This section determines the biaxial strain in the (001) plane at which ZrHfSiGe (Pm) has a strain normal to the plane of −1.684 %, within 0.200 %, using PET-MAD-S 1.6 in UPET 0.3.1. Runs are restricted to -2, -1, +1 and +2 %, and no intermediate settings can be computed.

A first run at −1 % results in 0.916 %.
Because a crystal that is stretched in a plane usually gets thinner across it, a value that is too high calls for a move toward +2 %. The run there gives −1.698 %.
With this, the search is complete after two runs.
For exactly −1.684 %, interpolation between the runs suggests a setting of about +1.98 %.